To find a crystal with a Fermi velocity of 4.819 ×10⁵ m/s (within 0.100 ×10⁵ m/s) among 9 crystals of space group R-3m, I ran PW91 calculations in GPAW, one candidate after another. I should mention that the crystal structures were relaxed beforehand with PBE, not with the method used here. Here are the candidates with their mean atomic mass, which we already know:

```json
[
  {"candidate": "Cd2PCl", "mean atomic mass (u)": 72.81},
  {"candidate": "LiNiO2", "mean atomic mass (u)": 24.41},
  {"candidate": "Cd2SbCl", "mean atomic mass (u)": 95.51},
  {"candidate": "MnMo", "mean atomic mass (u)": 75.44},
  {"candidate": "In2CO", "mean atomic mass (u)": 64.41},
  {"candidate": "PdBi", "mean atomic mass (u)": 157.70},
  {"candidate": "NbMoN2", "mean atomic mass (u)": 54.22},
  {"candidate": "Cd2BiCl", "mean atomic mass (u)": 117.31},
  {"candidate": "Cd2AsCl", "mean atomic mass (u)": 83.80}
]
```

Earlier results for crystals of space group R-3m show that those with a higher mean atomic mass mostly have a higher Fermi velocity, and I used that to guide the choice.

I started with Cd2SbCl, which came out at 6.745 ×10⁵ m/s. With the result too high, I turned to In2CO, which has a lower mean atomic mass (64.41 u), and obtained 4.831 ×10⁵ m/s. This crystal fits the target, so no further candidates needed checking.